**Sn (I4_1/amd): the shortest interatomic distance as a function of the pressure**

The task is to determine the pressure that brings the shortest interatomic distance of Sn (I4_1/amd) to 2.837 Å ± 0.020 Å, by calculations with PBE in the unnamed code. Results can be obtained at -2, -1, 0, 0.9, 2.1, 4.5, 9, 15, 22.5 and 30 GPa, but not at intermediate settings.

Starting at 0 GPa, the calculation returns 3.080 Å. The value so far is too high. Since pressure usually brings the atoms closer together, the next setting is 9 GPa. It gives 2.945 Å. By a linear estimate from the two most recent runs, the target lies at about 16.20 GPa. At 15 GPa, the nearest available setting, the result is 2.888 Å. The last two runs, joined by a straight line, meet the target near 20.37 GPa. Of the available settings, 22.5 GPa is closest. It gives 2.832 Å. The target was 2.837 Å. This result is within the tolerance, so no further run is needed.